The pressure at which CsPbBr3 (cubic perovskite) reaches a target band gap

The band gap of CsPbBr3 (cubic perovskite) is to be brought to 1.85 eV, within 0.05 eV, by adjusting the pressure. Each setting is calculated with G0W0@PBE using VASP 6.6.1. Each structure had first been relaxed with PBEsol. Calculations are available only at the following settings: 0, 1.5, 3 and 4.5 GPa.

At 4.5 GPa, the first run yields 1.58 eV. The search proceeds to 1.5 GPa and obtains 2.15 eV. This follows from the first run, made at the edge of the range, having returned too low a value, which left only one side to explore.

On a straight line through the two latest runs, the target falls at about 3.1 GPa. At 3 GPa, the nearest setting, the value is 1.85 eV. That is close enough to 1.85 eV, and no further runs are made. In total three runs were needed.